This search looks for the pressure that gives WMoO5 (I4mm) a volume per atom of 16.71 Å³, allowing 0.20 Å³. All runs are done in VASP 6.6.1 with PBE. The available settings are restricted to 0, 5, 10, 15 and 20 GPa.

The search starts at 0 GPa, which gives 18.00 Å³. With the result too high, the search turns to the side indicated by physics: pressure lowers the volume per atom. Accordingly, 5 GPa is run next and returns 17.31 Å³. A straight line through the last two runs reaches the target at about 9.3 GPa. The nearest available setting is 10 GPa, which gives 16.62 Å³. The value is within the tolerance. The search ends.